Search among crystals that contain zinc for a crystal with a set band gap

It is to be found which of 11 crystals that contain zinc reaches a band gap of 0.918 eV to within 0.060 eV. For this, PBEsol calculations in FLEUR are run on one candidate at a time. Before the values were calculated, the structures were relaxed with PBE. For all candidates, the mean atomic mass is known in advance. The values are given in the following table.

| candidate | mean atomic mass (u) |
|---|---|
| Zn3Ge (I4/mmm) | 67.19 |
| MnZn3 (R-3m) | 62.77 |
| ZnGa2Ir2 (I4/mmm) | 117.85 |
| Li2ZnCdP2 (P-4m2) | 42.27 |
| Mg2Zn2CdO5 (R3m) | 37.18 |
| Zn4SeS3 (P-43m) | 54.58 |
| Ca2ZnCdSe4 (P4/mmm) | 71.73 |
| Mn3ZnF8 (P2/m) | 31.85 |
| Zn3CdTe4 (P3m1) | 102.37 |
| Mg3ZnO4 (P4/mmm) | 25.29 |
| Zn4PbSe5 (I4/mmm) | 86.36 |

For crystals that contain zinc, it is known from earlier results that a higher mean atomic mass mostly goes with a smaller band gap. Candidates are chosen with this in mind.

A first calculation was made for ZnGa2Ir2, giving 0.000 eV. Since the result was too low, Ca2ZnCdSe4 was chosen next for its lower mean atomic mass of 71.73 u. A value of 0.000 eV was obtained. The value is too low. The search moves to a lower mean atomic mass. For Mg2Zn2CdO5, with 37.18 u, the result is 0.810 eV. A straight line through the last two results puts the target at a mean atomic mass of about 32.57 u. Of the remaining candidates, Mn3ZnF8 comes nearest (31.85 u), and it gave 0.936 eV. Since this crystal meets the target, it is taken as the result of the search, which required four runs.